Which of 12 crystals that contain tantalum has a volume per atom of 27.3 Å³, within 0.4 Å³? We answer this by calculating the volume per atom of one candidate after another with rev-vdW-DF2 in VASP 6.6.1.

The mean atomic mass of each candidate is already known and is listed below.

| candidate | mean atomic mass (u) |
|---|---|
| TaMoSeS3 (P3m1) | 75 |
| Ta3ReS8 (P-6m2) | 82 |
| Ta2Te (P4/nmm) | 163 |
| TaPtTe4 (P2/m) | 148 |
| TaNb2PdSi4 (Pm) | 73 |
| TaP (WC type) | 106 |
| TaNbS4 (Cm) | 67 |
| ZrTaSe4 (P-3m1) | 98 |
| Hf2TaTe3S3 (Cm) | 113 |
| TaNbPdS6 (Cm) | 64 |
| Ta2Al3Ir (P6_3/mmc) | 106 |
| TaSi6Ge2C5 (R3m) | 40 |

Earlier results for crystals that contain tantalum link a higher mean atomic mass to a larger volume per atom in most cases, and the candidates are chosen accordingly. We start with ZrTaSe4, which gives 23.3 Å³. Since the result falls short of the target, the next candidate has a higher mean atomic mass. This is TaPtTe4 (148 u), which gives 27.2 Å³. The value for TaPtTe4, 27.2 Å³, meets the target of 27.3 Å³ after two runs.